Which of 9 crystals of space group P2/m reaches a maximum atomic spin moment of 3.660 μB, within 0.100 μB? We compute candidates one by one using PBE in VASP 6.6.1. Before these calculations, another method, PBEsol, relaxes the crystal structures. Earlier calculations supply the density of states near the Fermi level of the candidates. They appear in the following table.

\begin{tabular}{lr}
\hline
candidate & DOS within 0.2 eV of the Fermi level (states/eV per atom) \\
\hline
TiTa2VGe4 & 0.691 \\
MnGaSe2Cl & 0.179 \\
NbVS4 & 0.596 \\
MnGaSe2I & 0.292 \\
CoNi2Cu & 1.287 \\
MnGaSe2Br & 0.207 \\
MnFe4Ni5 & 0.836 \\
MnFe4Pt5 & 0.731 \\
MnCr3Se4 & 0.748 \\
\hline
\end{tabular}

Within crystals of space group P2/m, earlier results show that a higher density of states near the Fermi level mostly means a smaller maximum atomic spin moment. The search relies on this rule for these crystals only.

We begin the search at CoNi2Cu, which yields 1.639 μB. Below target, so a lower density of states near the Fermi level is next: MnCr3Se4 (0.748 states/eV per atom) gives 3.593 μB. This is the crystal we want, and the search ends.